Finding a crystal with a chosen formation energy among crystals that contain molybdenum

This section searches 12 crystals that contain molybdenum for a formation energy of −0.20 eV/atom within 0.02 eV/atom. Each candidate is calculated in turn with PBE+D3(BJ) in GPAW 26.7.0. The table below collects the mean nearest-neighbour distance of every candidate from earlier calculations.

```
candidate   structure  mean nearest-neighbour distance (Å)
WMo3TeSe7        P3m1                                 2.54
ReW2MoSe8        P3m1                                 2.53
VW2MoS8         P-6m2                                 2.39
V2WMoO10          P-4                                 1.73
MoTeSe             Cm                                 2.59
W2Mo2Se5S3       P3m1                                 2.47
ReMo3Te4S4         Pm                                 2.49
W3MoSe8          Pmm2                                 2.53
NbW2MoSe8       P-6m2                                 2.55
Mo3SnSe3S5       P3m1                                 2.49
Mo4Se7S            Cm                                 2.49
PtMoTe2Se2       P3m1                                 2.60
```

Among crystals that contain molybdenum, a larger mean nearest-neighbour distance mostly goes with a higher formation energy, according to earlier results. The search uses this to pick the next candidate. We begin with NbW2MoSe8, which gives −0.66 eV/atom. The result is too low. A larger mean nearest-neighbour distance points to PtMoTe2Se2, with 2.60 Å, and the calculation gives −0.19 eV/atom. This crystal is the one the search looks for, so it ends here.